We seek the biaxial strain in the (0001) plane that brings the mean nearest-neighbour distance of Cr2AlC (P6_3/mmc) to 2.159 Å, within 0.001 Å, using BLYP calculations in SIESTA 5.4.2. Only the settings -1.2, 0, +1.2 and +2.4 % are available for calculation.

At 0 %, the first run gives 2.166 Å. The value so far is too high. Since stretching a crystal usually moves its atoms apart, the next setting is -1.2 %, on the side this indicates. It gives 2.159 Å. This is within the tolerance, and the search ends.